We search 8 crystals of space group P-3m1 that contain boron for a density of 4.0 g/cm³, within 0.2 g/cm³. The calculations use PBEsol in Quantum ESPRESSO. One candidate is done at a time. Known beforehand: the mean atomic mass of every candidate.

| candidate | mean atomic mass (u) |
|---|---|
| B2PN | 17 |
| LiAuSi2B2 | 47 |
| SrHfB2C2 | 52 |
| MgB2C2 | 14 |
| Hf4BS2N | 100 |
| Sc2BN3 | 24 |
| Ti4BS2N | 35 |
| LiCuSi2B2 | 25 |

In crystals of space group P-3m1 that contain boron, the density is mostly higher where the mean atomic mass is higher. Earlier results show this, and we use it to choose. First candidate: Ti4BS2N, giving 4.7 g/cm³. Since the result is too high, the next candidate has a lower mean atomic mass. This is Sc2BN3, with 24 u. Its result: 4.3 g/cm³. The last two results define a straight line. It meets the target near a mean atomic mass of 16 u. Closest left: B2PN, at 17 u, giving 3.6 g/cm³. After three runs, no crystal was found. The wanted crystal should have a mean atomic mass from 17 u to 24 u. This follows from the results and from the rule that guided the search. None of the remaining candidates falls in that window. The nearest value came from Sc2BN3: 4.3 g/cm³.